**The biaxial strain in the (0001) plane required for a chosen minimum direct gap in Ga3InTe2Se2 (P3m1)**

Question: at which biaxial strain in the (0001) plane does the minimum direct gap of Ga3InTe2Se2 (P3m1) reach 0.55 eV, within 0.03 eV? We answer it with calculations using PBE+D3(BJ) in GPAW 26.7.0. The available settings are -2.4, -1.6, -0.8 and 0 %. There are no runs at any other setting.

The first run is at -0.8 % and gives 0.49 eV. That is too low, and one run does not tell us which way to go. So a second run at 0 %: it gives 0.38 eV. On a straight line through the last two results, the target sits at about -1.24 %. At -1.6 %, the nearest setting, we get 0.63 eV. No available setting hits 0.55 eV within the tolerance. The two neighbours -1.6 % and -0.8 % bracket it, and of these -0.8 % is closer, at 0.49 eV. Linear interpolation between them puts the target at about -1.14 %.